This entry records the search for the biaxial strain in the (001) plane at which the mean nearest-neighbour distance of SrSnO3 (P4/mbm) reaches 2.193 Å, within 0.001 Å. Each run is a MACE-MPA-0 calculation performed in MACE 0.3.16. Calculations are available only at the following settings: -0.8, 0, +0.8 and +1.6 %.

The first run, at 0 %, gives 2.186 Å.

So far the result is too low. It is known that stretching a crystal usually moves its atoms apart. The search therefore moves to +1.6 %, which yields 2.193 Å.

The result is within the tolerance, so no further run is needed. In total, two runs were made.